Among 11 films with (10-10) faces, we searched for one with an electron affinity of 5.2 eV to within 0.1 eV. Each candidate was calculated in turn with HSE06@PBE as implemented in GPAW 26.7.0. All structures were first relaxed with PBEsol, a method other than the one used here. The band gap of each candidate is known from earlier calculations and is listed below.

| candidate | crystal structure | film | band gap (eV) |
|---|---|---|---|
| ZnS(10-10) | P6_3mc | 4.4 Å | 1.83 |
| AlP(10-10) | wurtzite | 13.4 Å | 2.49 |
| GaInO3(10-10) | P6_3/mmc | 5.8 Å | 2.87 |
| CaLiP(10-10) | P-62m | 12.0 Å | 1.57 |
| BaCa2F6(10-10) | P-3m1 | 14.0 Å | 7.55 |
| K2GeF6(10-10) | P-3m1 | 4.9 Å | 8.06 |
| Li3N(10-10) | P6/mmm | 9.4 Å | 1.86 |
| BP(10-10) | wurtzite | 13.8 Å | 1.21 |
| GaIn3N4(10-10) | – | 12 Å, Ga at the surface | 0.89 |
| CaMgO2(10-10) | R-3m | 5.5 Å | 3.73 |
| SiGe3(10-10) | P6_3mc | 6.9 Å, H-capped | 1.68 |

Among films with (10-10) faces, a larger band gap mostly goes with a smaller electron affinity, according to earlier results. We use this to guide the search. The first candidate was ZnS(10-10), with an electron affinity of 3.8 eV. The value was too low. The next candidate, GaIn3N4(10-10), has a smaller band gap of 0.89 eV, and it gave 5.2 eV. It is therefore the crystal that was looked for. The search required two runs.